### AlSb (zinc blende): the biaxial strain in the (001) plane required for a prescribed density

To determine at which biaxial strain in the (001) plane the density of AlSb (zinc blende) comes to 4.06 g/cm³ (within 0.01 g/cm³), we performed a series of r2SCAN calculations with VASP. Runs can be carried out only at 0, +1, +2 and +3 %, with no intermediate settings.

We began at 0 %, which yields 4.18 g/cm³. So far the value is too high. It is known that stretching a crystal usually lowers its density, and the search therefore continues with +2 %, for which we obtain 4.10 g/cm³.

The linear estimate based on the last two runs is about +3.0 %, and the closest setting that can be used, +3 %, gives 4.06 g/cm³. This agrees with the target of 4.06 g/cm³ within the tolerance, and the search therefore ends here.